# Matching a wanted electron affinity among films that contain silicon

Which of 11 films that contain silicon has an electron affinity of 3.824 eV, within 0.040 eV? To answer this, the candidates are calculated one at a time with PBE in GPAW.

The table below lists the mean nearest-neighbour distance of each candidate. These values come from earlier calculations.

| candidate | crystal structure | film | mean nearest-neighbour distance (Å) |
|---|---|---|---|
| SiSnC2(11-20) | R3m | 10.0 Å | 1.93 |
| Si2GeC(11-20) | R3m | 3.4 Å | 1.94 |
| TiSiO4(010) | Pmn2_1 | 9.0 Å | 1.81 |
| SiGeO4(010) | Cmmm | 12.4 Å | 1.82 |
| Si2Ge2SnC(010) | Cm | 3.7 Å | 2.07 |
| Ga2SiTe(11-20) | P3m1 | 4.1 Å | 2.47 |
| Si3GeC4(010) | Cm | 4.3 Å | 1.72 |
| SiO2(001) | rutile | 5.4 Å | 1.69 |
| Si6SnC(11-20) | R3m | 3.8 Å | 2.13 |
| ScNbSi2(010) | Pmn2_1 | 13.9 Å | 2.52 |
| SiS2(110) | I-42d | 12.0 Å | 2.11 |

The choice is guided by earlier results. For films that contain silicon, those with a larger mean nearest-neighbour distance mostly show a smaller electron affinity.

1. TiSiO4(010) is the first candidate. Its electron affinity is 4.679 eV.
2. The result is too high. The next candidate is Si2Ge2SnC(010), with a larger mean nearest-neighbour distance of 2.07 Å. It gives 4.061 eV.
3. A straight line through the last two results puts the target at a mean nearest-neighbour distance of about 2.17 Å. Of the candidates left, Si6SnC(11-20) comes nearest, at 2.13 Å. It gives 4.493 eV.
4. The result for Si6SnC(11-20) moved away from the target. This goes against the rule of thumb. So the mean nearest-neighbour distance is not all that counts. The search goes on. A larger mean nearest-neighbour distance is sought next because the value is too high, and Ga2SiTe(11-20), with a mean nearest-neighbour distance of 2.47 Å, gives 3.788 eV.

The value is close enough to 3.824 eV. This crystal is therefore the answer.